### Which of the crystals of three elements has the wanted minimum direct gap

We search 10 crystals of three elements for a minimum direct gap of 1.12 eV, within 0.10 eV, calculating one candidate at a time with N12 in VASP 6.6.1.

For reference, the table lists the volume per atom of each candidate, taken from earlier calculations.

| candidate | volume per atom (Å³) |
|---|---|
| Ga6AsN5 (P31m) | 12.69 |
| BaZn3O4 (Cmmm) | 15.43 |
| MgZnS2 (R-3m) | 22.23 |
| Al3As2P (Imm2) | 21.38 |
| MgTiO3 (R3c) | 9.98 |
| BaTiO3 (cubic perovskite) | 12.47 |
| BaMg2N2 (P-3m1) | 15.29 |
| Cd2SeS (I-42d) | 26.55 |
| CaSiO3 (cubic perovskite) | 8.92 |
| ZnGeAs2 (I-42d) | 22.34 |

Since earlier results for crystals of three elements show that a larger volume per atom mostly comes with a smaller minimum direct gap, we choose the next candidate with this in mind.

1. Ga6AsN5 is calculated first, and its minimum direct gap is 1.24 eV.
2. The value is too high. A larger volume per atom should help, so we take BaMg2N2, whose volume per atom is 15.29 Å³, and obtain 1.16 eV.

We have therefore found the crystal in question and can stop here.